Calculations with r2SCAN in VASP 6.6.1 are used to search 11 crystals that contain copper for one with an elastic constant C13 of 182.2 GPa, within 4.0 GPa. Only one candidate is calculated at a time. The table below lists the mean nearest-neighbour distance of the candidates, taken from earlier calculations.

```
candidate    structure  mean nearest-neighbour distance (Å)
CuSbN2           I-42d                                 2.04
CuInS2           P-4m2                                 2.36
Y2CuAgO4         P-6m2                                 2.02
CuPN2            I-42d                                 1.76
AlCuHg2Se4         I-4                                 2.48
GaCuO2            R-3m                                 1.89
Mg2AlCuSe4       I-42m                                 2.45
Mg2AlCuTe4       I-42m                                 2.67
Al3CuAs2Te2      P-4m2                                 2.51
CuAsN2           I-42d                                 1.88
CaCu2S2         I4/mmm                                 2.52
```

Earlier results for crystals that contain copper show a tendency for a larger mean nearest-neighbour distance to go with a lower elastic constant C13, and this tendency guides the search.

The search is begun with Mg2AlCuSe4, for which 50.1 GPa is obtained.

The value lies below the target. A candidate with a smaller mean nearest-neighbour distance is therefore needed, and CuPN2, with 1.76 Å, is calculated, giving 181.6 GPa.

Since the target of 182.2 GPa is met within the tolerance, this crystal is taken as the answer.